### Finding the biaxial strain in the (0001) plane at which MoP (NiAs type) reaches a given density

Consider MoP (NiAs type). Calculations with LDA in CP2K 2026.2 are used to find the biaxial strain in the (0001) plane at which its density equals 7.35 g/cm³, to within 0.02 g/cm³. We are restricted to the settings -2, -1, 0, +1 and +2 %, and no other runs can be performed.

Starting at 0 %, we find 7.54 g/cm³. At this stage the value is too high. It is known that stretching a crystal usually lowers its density, and so the setting +2 % should bring the value closer to the target. The run gives 7.35 g/cm³. The result is within the tolerance of the target, so we stop here, having made two runs.